Finding the biaxial strain in the (001) plane at which AlGa4InAs6 (Cm) reaches a target volume per atom

For AlGa4InAs6 (Cm), we look for the biaxial strain in the (001) plane that gives a volume per atom of 24.0 Å³ within 0.1 Å³. Each run is a calculation with PBEsol in the unnamed code. Runs are available at 0, +1.2, +2.4 and +3.6 % and at no other settings.

The run at 0 % serves as a starting point and gives 23.5 Å³. It is known that stretching a crystal usually gives it more volume. With the present value too low, the search therefore continues with +1.2 %, and the result is 24.0 Å³. Since this is within the tolerance, the search is complete.